Using revPBE in Elk, we calculate the Fermi velocity of 13 crystals of space group P4/mmm, one at a time, until we find one at 4.74 ×10⁵ m/s within 0.20 ×10⁵ m/s. The atomic positions and cell shapes were relaxed in advance, using PBEsol. For every candidate, the mean atomic mass is known in advance and listed below.

```
candidate  mean atomic mass (u)
FeNi                       57.3
HgRu2Si                   107.7
TiNbAsC                    56.9
Zr2BC                      51.3
NbRu                       97.0
Al2NiCu                    44.1
Nb2CN                      53.0
Al2Ir                      82.1
Al2CuRu                    54.6
Nb2CuRu                    87.6
TaAl                      104.0
TiNbPC                     45.9
Zr2CN                      52.1
```

Earlier results for crystals of space group P4/mmm show that those with a higher mean atomic mass mostly have a lower Fermi velocity. We use this to guide the choice among the candidates.

The search opens with Al2NiCu, whose calculated Fermi velocity is 9.25 ×10⁵ m/s. The value lies above the target, so we turn to NbRu, whose mean atomic mass of 97.0 u is higher. It comes out at 4.67 ×10⁵ m/s. This crystal matches the target of 4.74 ×10⁵ m/s, so the search ends after two runs.